**Search over biaxial strain in the (110) plane for a target strain normal to the plane in Cu2HgGeS4 (I-42m)**

Our aim was to locate the biaxial strain in the (110) plane at which Cu2HgGeS4 (I-42m) has a strain normal to the plane of 0.59 %, allowing a deviation of 0.08 %, and we did this through a series of r2SCAN+SOC calculations in the unnamed code. The set of settings we were able to run comprises -1, -0.5, +0.5 and +1 % and nothing else.

The search opened with a run at +0.5 %, which gave −0.39 %. The value obtained so far was too low, and since a crystal that is stretched in a plane usually gets thinner across it, the search moved to −0.5 %, which gave 0.41 %. The last step went in the right direction but not far enough, so we continued further to −1 %, which gave 0.82 %. The search ended without a setting that meets the tolerance. The target of 0.59 % lies between the results for the neighbouring settings −1 % and −0.5 %, but neither comes close enough, and the nearer of the two is −0.5 % with 0.41 %. A straight line between the two results reaches the target at about −0.72 %.